We want the biaxial strain in the (11-20) plane at which MgZnTe2 (P3m1) has a minimum direct gap of 1.27 eV, to within 0.02 eV. The runs below use PBEsol in VASP. Only the settings 0, +1.5, +3 and +4.5 % can be used here, so any value in between has to be judged from these runs.

The first run, at +3 %, gives 1.00 eV.

The value is below the target. With only one point we cannot tell the direction, so we try 0 %, which gives 1.26 eV. This is acceptably close to the target of 1.27 eV, so the search is complete.